This section searches for the thickness of a film with (0001) faces that brings the work function of Te (P3_121) to 4.72 eV, to within 0.03 eV, using r2SCAN+D4 calculations in VASP 6.6.1. The calculations start from structures that had been relaxed beforehand with PBE. For this question the available settings are 4, 9.9, 15.9 and 21.8 Å. No other values can be computed.

At 4 Å, the first run yields 4.32 eV.

The search began at the edge of the available settings, where the result came out too low. This leaves one direction open, and the run with 9.9 Å gives 4.70 eV.

This is close enough to the target to fall within the tolerance, and the search finishes with two runs.